**Target lattice parameter c for Se (C2/m): search over pressure**

The aim is to find the pressure at which Se (C2/m) has a lattice parameter c of 4.4381 Å, to within 0.0100 Å. Calculations use rVV10 in the unnamed code. Calculations can be done at 0, 1, 2 and 3 GPa only, which sets the resolution of the answer.

The first run, at 0 GPa, gives 4.6846 Å. The current result is too high, and pressure usually shortens the lattice parameters. The search accordingly continues with 1 GPa and obtains 4.5670 Å. From the last two runs, a linear estimate gives 2.1 GPa. At 2 GPa, the closest available setting, the result is 4.5043 Å. A linear estimate from the last two runs puts the target near 3.1 GPa. We run at 3 GPa, the closest available setting, and obtain 4.4439 Å. The result is close enough to 4.4381 Å, and no further runs are needed.